The aim is to find the pressure at which H11C16N3 (P-1) has a change in volume per atom of -14.913 %, within 0.500 %. Each run is an HSE06+D3 calculation in VASP. The available settings are 1, 2, 3 and 4 GPa, and runs at any other setting are not possible.

Starting at 2 GPa gives -11.612 %.

Too high. To find the direction, a second run follows at 1 GPa, giving -7.229 %.

From the last two runs, a linear estimate gives roughly 2.8 GPa. The closest setting that can be used is 3 GPa. It yields -14.730 %.

This is within the tolerance, and the search ends after three runs.

All runs described above are listed below in the order in which they were made.

| pressure (GPa) | change in volume (%) |
|---|---|
| 2 | -11.612 |
| 1 | -7.229 |
| 3 | -14.730 |